## Pressure as a control on the lattice parameter a of Al8C3N4 (R-3m)

We ask at which pressure the lattice parameter a of Al8C3N4 (R-3m) reaches 3.2259 Å, within 0.0030 Å, and answer this with PBE calculations in SIESTA. No settings other than 0, 2.5, 5 and 10 GPa were considered in the runs.

Starting at 0 GPa, the result is 3.2400 Å. The current value is too high, and the physics offers a clear guide here: pressure usually shortens the lattice parameters. Following this, the search turns to 5 GPa, where the value is 3.2099 Å. Fitting a straight line to the last two results gives an estimate of about 2.3 GPa. The nearest available choice is 2.5 GPa, where the calculation returns 3.2245 Å. The value falls within the tolerance, and the search stops here, having used three runs.

For reference, all of these runs are collected in the following table in the order they were made.

```
pressure (GPa)   a (Å)
0               3.2400
5               3.2099
2.5             3.2245
```